Which of 10 crystals that contain niobium has an elastic constant C11 of 239.7 GPa, within 9.0 GPa? The elastic constant C11 is calculated for one candidate at a time with PET-OMAD-S in UPET. Known from earlier work, the mean nearest-neighbour distance of each candidate is shown below.

<table>
<tr><th>candidate</th><th>mean nearest-neighbour distance (Å)</th></tr>
<tr><td>Hf3Nb2CN4 (R-3m)</td><td>2.2122</td></tr>
<tr><td>NbAl7Rh3W (P312)</td><td>2.6652</td></tr>
<tr><td>Ta3Nb2VN6 (P31m)</td><td>2.0358</td></tr>
<tr><td>TaNb2Ru3 (P4/mmm)</td><td>2.6995</td></tr>
<tr><td>Ta2Nb2C3 (R3m)</td><td>2.1841</td></tr>
<tr><td>NbW2CN2 (P3m1)</td><td>2.1643</td></tr>
<tr><td>Ti2Nb3Si3 (P6_3/mcm)</td><td>2.5823</td></tr>
<tr><td>TaNbC2 (P-4m2)</td><td>2.0760</td></tr>
<tr><td>NbCu3Se4 (P-43m)</td><td>2.4298</td></tr>
<tr><td>NbAs (I4_1md)</td><td>2.6041</td></tr>
</table>

Among crystals that contain niobium, a larger mean nearest-neighbour distance has mostly gone with a lower elastic constant C11 in earlier results, and the search uses this. Starting with TaNbC2, we obtain an elastic constant C11 of 317.8 GPa. Since the value exceeds the target, Hf3Nb2CN4 follows, with a larger mean nearest-neighbour distance of 2.2122 Å. It yields 450.5 GPa. The result for Hf3Nb2CN4 moved away from the target, against the rule of thumb. So the mean nearest-neighbour distance is not all that counts, and the search continues. To lower the result, we choose NbAs, whose mean nearest-neighbour distance of 2.6041 Å is larger. The calculation gives 241.5 GPa. That settles the search: this crystal is the one wanted.